We sought the pressure at which the lattice parameter a of Re (hcp) reaches 2.7639 Å, within 0.0020 Å, using PBE calculations in SIESTA. Runs are available at 0, 5, 10 and 15 GPa and at no other settings.

Starting at 15 GPa, we obtain 2.7419 Å. Because pressure usually shortens the lattice parameters, a result that is too low points towards 10 GPa. The calculation at that setting gives 2.7519 Å. The last two values, joined by a straight line, point to about 4.0 GPa. Since 5 GPa is the closest available setting, it was used next and gives 2.7635 Å. With the target of 2.7639 Å now matched within the tolerance, the search ends after three runs.